# The strain along [001] under uniaxial stress required for a given minimum direct gap of Al2GaInN4 (P-42m)

The minimum direct gap of Al2GaInN4 (P-42m) depends on the strain along [001] under uniaxial stress. The setting at which it reaches 2.030 eV, within 0.005 eV, is located here by calculations with LDA in CP2K 2026.2. These calculations start from structures that had been relaxed with PBEsol. Calculations can be performed only at the following settings: -1.6, -0.8, 0, +0.8 and +1.6 %.

A first calculation at 0 % yields 1.978 eV. The result lies below the target. To establish which way to move, a second run is made at +0.8 %, yielding 1.951 eV. Drawing a straight line through the two most recent results, one expects the target at roughly -1.54 %. At -1.6 %, the nearest setting to this, the value is 2.029 eV. It agrees with the target of 2.030 eV within the tolerance, which concludes the search.